Using LDA in VASP, we go through 11 crystals that contain aluminium one at a time, looking for an effective electron mass of 0.23 mₑ within 0.02 mₑ.

From earlier calculations we already know the band gap of each candidate:

```
candidate,band gap (eV)
Y3AlO6 (R-3),4.46
AlBN2 (R-3m),2.86
SrAl2SnO6 (R32),0.75
LuAlO3 (R32),4.15
AlGaIn2P4 (Pmm2),1.32
Al3BP4 (R3m),0.98
NaAlO2 (R-3m),5.23
YAlN2 (P3m1),1.87
Al3GaS6 (R3),1.81
Al3Ga2As5 (R3m),1.08
Ga3AlN4 (P3m1),2.52
```

Among crystals that contain aluminium, a larger band gap mostly goes with a larger effective electron mass, according to earlier results. That helps us pick the next candidate.

Our first calculation, for AlBN2, gives 0.45 mₑ. Too high, so we move to a smaller band gap and try Ga3AlN4 (2.52 eV), which gives 0.22 mₑ. This crystal meets the target, and we stop after two runs.